### Biaxial strain in the (001) plane required for a given Fermi velocity in ReMo2 (Fmmm)

Calculations (PBE, CP2K) are used to find at which biaxial strain in the (001) plane the Fermi velocity of ReMo2 (Fmmm) equals 6.82 ×10⁵ m/s, to within 0.01 ×10⁵ m/s. Relaxation of the structures had been done with PBEsol in advance. Runs are possible only at the following settings: -2, -1, 0, +1 and +2 %.

Run 1, at 0 %: 6.71 ×10⁵ m/s. This is too low. The direction is not known from one run, so a second run is made at +2 %. It gives 6.54 ×10⁵ m/s. The last two runs, joined by a straight line, put the target near -1.3 %. At -1 %, the nearest available setting, 6.75 ×10⁵ m/s is obtained. A straight line through the last two runs reaches the target at about -2.0 %. The nearest available setting, -2 %, gives 6.81 ×10⁵ m/s. This meets the target: -2 %, with 6.81 ×10⁵ m/s, after four runs.